Take Bi (Pm-3m). Which pressure gives it a Fermi velocity of 12.4 ×10⁵ m/s, to within 0.1 ×10⁵ m/s? We'll find out by running PBE+SOC in VASP 6.6.1. The choices are 0, 1, 2 and 3 GPa. Those are the only settings we can run.

First run: 0 GPa. Result: 11.5 ×10⁵ m/s. The first run used the extreme setting. Its value came out too low. That leaves one direction. We try 1 GPa and get 11.8 ×10⁵ m/s. The straight line through the last two results reaches the target near 3.0 GPa. So next is 3 GPa, the closest we have. That gives 12.4 ×10⁵ m/s. That is inside the tolerance. We end the search after three runs.